### Picking one of the crystals of space group P2/m that contain selenium by its density of states near the Fermi level

Task: which of 8 crystals of space group P2/m that contain selenium has a density of states near the Fermi level of 0.42 states/eV per atom, within 0.01 states/eV per atom? We calculate the density of states near the Fermi level with PBE+D3(BJ) in the unnamed code, one candidate at a time.

For each candidate, the volume per atom is known from earlier work. Here are the values.

```
candidate   volume per atom (Å³)
ZrSnSe4                   25.179
NbSnSe4                   23.851
VPtSe4                    20.042
TaSnSe4                   24.205
NbPtSe4                   21.383
ZrTiSe4                   22.370
HfTaSe4                   22.411
ZrHfTe2Se2                26.625
```

Which candidate comes next? For crystals of space group P2/m that contain selenium, earlier results help. A larger volume per atom there mostly means a lower density of states near the Fermi level.

Candidate 1 is NbSnSe4. We get a density of states near the Fermi level of 0.47 states/eV per atom. The result is too high. Next comes a crystal with a larger volume per atom. We take TaSnSe4 (24.205 Å³) and get 0.42 states/eV per atom. This is the crystal we were looking for.